Search for the pressure that gives BiSbN2Cl2 (Cmmm) the wanted volume per atom

At which pressure does the volume per atom of BiSbN2Cl2 (Cmmm) reach 19.4 Å³, within 0.1 Å³? This was determined with PBE calculations in VASP 6.6.1. Only the settings 0, 1.5, 3 and 4.5 GPa were accessible in the calculations.

Starting at 0 GPa, the calculation yields 20.2 Å³.

The value obtained so far is too high. Since pressure lowers the volume per atom, the next run uses 1.5 GPa, which gives 19.8 Å³.

Next, 3 GPa is chosen as the available setting nearest to 3.0 GPa, where a straight line through the last two results meets the target. It gives 19.4 Å³.

With this value inside the tolerance, the search is complete.